Among 11 crystals of three elements, we look for one with an effective electron mass within 0.020 mₑ of 0.702 mₑ. Calculations with PBEsol+D3(BJ) in GPAW 26.7.0 are run for one candidate at a time. These calculations use structures that had already been relaxed with PBE.

The minimum direct gap of the candidates, from earlier calculations, is as follows.

| candidate | structure | minimum direct gap (eV) |
|---|---|---|
| KGaF4 | I4/mcm | 4.7 |
| SnSiO4 | C2 | 2.9 |
| Cs2HF | R-3m | 3.3 |
| SrMgCl4 | Cmc2_1 | 4.7 |
| Na2ZnO2 | Ibam | 1.4 |
| KInF4 | I4/mcm | 3.3 |
| SrMg2Sb2 | P-3m1 | 1.5 |
| KTlF4 | I4/mcm | 2.4 |
| Mg4Te3S | P-4m2 | 2.0 |
| Cs6I4O | R-3c | 1.9 |
| SnC2O6 | C222 | 2.0 |

Among crystals of three elements, a larger minimum direct gap mostly goes with a larger effective electron mass, according to earlier results. We use this to choose the next candidate.

Our first choice is Cs2HF, and its effective electron mass is 0.533 mₑ.

Too low. A larger minimum direct gap should help, so the next candidate is KGaF4, with a minimum direct gap of 4.7 eV. It gives 0.705 mₑ.

No further crystals need to be checked, since this one is within the tolerance of the target.